Take 14 crystals that contain boron. We're looking for a minimum direct gap of 1.21 eV, to within 0.10 eV. We compute one candidate at a time, with r2SCAN in VASP. We didn't relax the structures in this step. They'd been relaxed with PBE+D3(BJ) before.

For each candidate we already know the mean atomic mass. Here it is:

| candidate | mean atomic mass (u) |
|---|---|
| GaB5P2N4 (Cm) | 20 |
| B4PN3 (Pmm2) | 15 |
| AlB5N6 (Amm2) | 14 |
| GaB3PN3 (Cm) | 22 |
| B2PN (C2/m) | 17 |
| B6PN5 (Amm2) | 14 |
| GaB3AsN3 (Cm) | 27 |
| AlB7N8 (Imm2) | 13 |
| AlB2PN2 (Cm) | 18 |
| AlB4N5 (Fmm2) | 14 |
| AlB3PN3 (Cm) | 17 |
| AlB4P5 (Fmm2) | 23 |
| AlBN2 (P-6m2) | 16 |
| AlB3P4 (Imm2) | 23 |

We look at earlier results for crystals that contain boron. Those with a higher mean atomic mass mostly show a smaller minimum direct gap. So we choose with that in mind.

Let's begin with AlB4N5. We get 3.62 eV. The value is too high, so we move to a higher mean atomic mass. We take AlB3P4 (23 u) and get 1.15 eV. Good. This is the crystal we wanted.